What we want is the strain along [100] under uniaxial stress at which La2AlInSiGe (Imm2) has a uniaxial stress of 0.5 GPa, give or take 0.1 GPa. To find it, we run PET-OMat-S calculations in UPET 0.3.1. Before guessing, remember that the setting can only be -1.5, -0.75, +0.75 and +1.5 %, because those are the runs we are able to do.

First we try −1.5 %, which gives −1.0 GPa.

We are too low at this point. The physics helps here: more stretching needs more tensile stress. So we move to +0.75 %, and that gives 0.5 GPa. Close enough to 0.5 GPa, and the search ends after two runs.